Runs with PBEsol in GPAW 26.7.0 were carried out on Li3PSe2S2 (Fmm2) to find the strain along [001] under uniaxial stress that gives a band gap of 1.65 eV, within 0.01 eV. The structures used here had been relaxed beforehand with PBE. Runs are possible at -4.5, -3, -1.5 and 0 % and at no other settings.

A first run was made at 0 %, giving 1.77 eV.

As the value from the first run, made at the edge of the available settings, was too high, only settings on one side are left to be considered. The run with -3 % gives 1.65 eV.

As the target is reached within the tolerance, the search is stopped. Two runs were made in all.